The transverse strain of GaAl3As4 (Amm2) is to reach -0.8 %, within 0.1 %, by a suitable choice of strain along [100] under uniaxial stress. Calculations with PBEsol in the unnamed plane-wave code find it. Runs are possible only at -3, -1.5, +1.5 and +3 %.

Run 1, at +1.5 %, gives -0.4 %. With the value too high and given that a crystal that is stretched in one direction usually shrinks across it, the search moves to +3 %. Result: -0.8 %. This matches -0.8 % within the tolerance, which ends the search.